At which pressure the density of states near the Fermi level of TaSiSnC (Pmm2) comes to 0.43 states/eV per atom, within 0.01 states/eV per atom, is settled here by calculations with PBE in GPAW. Only the settings 0, 5, 10 and 20 GPa were available for the runs.

A first run is made at 0 GPa and gives 0.58 states/eV per atom.
A value that is too high at an end of the range leaves just one direction to go. So the search moves to 10 GPa. This run gives 0.49 states/eV per atom.
From a straight line through the last two points, about 16.7 GPa should reach the target. Running at the nearest setting, 20 GPa, gives 0.43 states/eV per atom.
Here the tolerance is met, and the search stops after three runs in total.